### Searching among films that contain magnesium for a target ionisation energy

Which of 13 films that contain magnesium has an ionisation energy of 5.78 eV, to within 0.10 eV? To answer this, the ionisation energy is calculated with PBE in the unnamed code for one candidate at a time. Previous calculations supply the following values of the band gap for the candidates.

| candidate | crystal structure | film | band gap (eV) |
|---|---|---|---|
| Mg6Te2SeS3(10-10) | P31m | 19.2 Å | 2.359 |
| MgTiO3(11-20) | R-3 | 7.6 Å | 2.801 |
| Mg2SnO4(100) | Pbam | 13.0 Å | 1.703 |
| LiMgP(10-10) | P-62m | 22.7 Å | 0.370 |
| MgZn3Se2S2(11-20) | P3m1 | 6.0 Å | 2.406 |
| MgZn2Te3(11-20) | P3m1 | 4.4 Å | 2.504 |
| Mg2ZnO3(001) | Immm | 13.6 Å | 1.441 |
| MgS2(11-20) | R-3m | 4.0 Å | 1.682 |
| Mg2ZnSi3N6(010) | Cm | 13.8 Å | 1.192 |
| MgCoO2(100) | Pmn2_1 | 4.9 Å | 0.352 |
| MgZnCd2S2O2(110) | Amm2 | 7.0 Å | 1.466 |
| MgZn4S5(11-20) | R3m | 5.8 Å | 2.671 |
| MgCdSe2(11-20) | R3m | 4.3 Å | 2.436 |

For films that contain magnesium, earlier results suggest that a larger band gap usually accompanies a higher ionisation energy, and the candidates are chosen with this in mind.

The search begins with MgZn3Se2S2(11-20), whose ionisation energy is calculated to be 5.96 eV. Since the value exceeds the target, the next candidate should have a smaller band gap. The choice falls on Mg2SnO4(100) (1.703 eV), which gives 6.49 eV. With Mg2SnO4(100), the result moves away from the target, in contrast to what the rule of thumb suggests. Since the band gap is clearly not decisive by itself, the search is continued. Being too high, this value points to a crystal with a smaller band gap. Mg2ZnSi3N6(010), with 1.192 eV, is calculated next and gives 4.53 eV. A straight line through the last two results places the target at a band gap of about 1.518 eV. Of the remaining candidates, MgZnCd2S2O2(110) comes closest, with 1.466 eV, and gives 5.63 eV. Since the value falls short of the target, the next candidate should have a larger band gap. The choice falls on MgS2(11-20) (1.682 eV), which gives 5.72 eV. Accordingly, this is the crystal that was looked for, and no further candidates need be examined.